Our question: at what biaxial strain in the (0001) plane does the density of ZrPCl (P3m1) reach 3.99 g/cm³, within 0.01 g/cm³? We answer it with PBE+D3(BJ) calculations in GPAW. We can only run the calculation at a fixed set of settings. These are -2.4, -1.2, 0, +1.2 and +2.4 %.

The first run is at 0 %. It gives 3.83 g/cm³. So far the value is too low. Since stretching a crystal usually lowers its density, the search moves to −1.2 %. That run gives 3.91 g/cm³. A linear estimate from the last two runs puts the target near −2.4 %. We take the closest setting we have, −2.4 %. The result is 3.98 g/cm³. This is close enough to the target of 3.99 g/cm³. We stop here.